At which biaxial strain in the (0001) plane does Al2AsP (R3m) have an in-plane stress of -2.5 GPa, to within 0.3 GPa? Calculations with MACE-MPA-0 in MACE are used to answer this. The available settings are -1.5, -0.75, +0.75 and +1.5 %, and runs at settings in between are not possible.

At +0.75 %, the first result is 1.3 GPa. So far the result is too high. It is known that more stretching needs more tensile stress. Following this, the search moves to -0.75 % and obtains -1.3 GPa. Using a straight line through the two latest results gives about -1.44 %, and the run at -1.5 %, the nearest setting, gives -2.7 GPa. This lies within the tolerance, so the search ends here.